To find the biaxial strain in the (0001) plane at which NbW3Se8 (P-6m2) attains a maximum zone-centre phonon frequency without LO shift of 322.92 cm⁻¹, within 0.90 cm⁻¹, we performed a series of r2SCAN+rVV10 calculations with the unnamed plane-wave code. Since runs are possible only at 0, +1, +2 and +3 %, the answer is restricted to these values.

The search started from +3 %, which gives a value of 304.47 cm⁻¹. The opening run used an extreme setting and fell short of the target. This left settings on only one side to test, so +2 % was tried next and yielded 310.90 cm⁻¹. The straight line defined by the last two results crosses the target at approximately +0.1 %, so the next run was made at 0 %, the nearest available setting. It yields 322.92 cm⁻¹. The result is thus within the tolerance, and the search concluded after three runs in total.